The aim of this search is to find the biaxial strain in the (001) plane at which the mean nearest-neighbour distance of Al2GeSe (I-42d) reaches 2.4522 Å, within 0.0009 Å. Each run is a PBEsol calculation in VASP. Only the settings -2.4, -1.6, -0.8 and 0 % can be computed.

A first run is made at 0 %. It gives 2.4586 Å. So far the value is too high. It is known that stretching a crystal usually moves its atoms apart, and this points to -0.8 % as the next setting. The run there returns 2.4527 Å. The search is complete after two runs, because this value is within the tolerance.